Which crystal has a band gap of 0.408 eV, within 0.090 eV? There are 12 crystals that contain magnesium to choose from. We calculate the band gap for one at a time, with PBE in the unnamed code.

The table lists the formation energy for each candidate. These values come from earlier calculations.

\begin{tabular}{lr}
\hline
candidate & formation energy (eV/atom) \\
\hline
MgWO4 (P2/c) & -2.436 \\
MgZn6O7 (C2/m) & -1.472 \\
Mg3Zn3N4 (P2/m) & -0.282 \\
MgPb4Te2Se3 (R3m) & -0.590 \\
Mg6Zn2BN (P4/mmm) & -0.017 \\
Mg5Zn2Al (Amm2) & -0.017 \\
MgZn3P2S (P4/mmm) & -0.132 \\
BaMg4Si3 (P4/mmm) & -0.291 \\
MgSiN2 (P3m1) & -0.796 \\
CaMg2HgSe4 (R3m) & -1.084 \\
Mg3ZnSn2O8 (Pm) & -2.015 \\
MgMnSe2 (P-4m2) & -0.853 \\
\hline
\end{tabular}

Earlier results for crystals that contain magnesium show that those with a higher formation energy mostly have a smaller band gap. We use this to choose the next candidate. Start with Mg3ZnSn2O8. Its band gap is 2.289 eV. Too high. We move to a higher formation energy and choose MgPb4Te2Se3 (−0.590 eV/atom). This gives 0.466 eV. The search ends here, since this crystal is the one we looked for.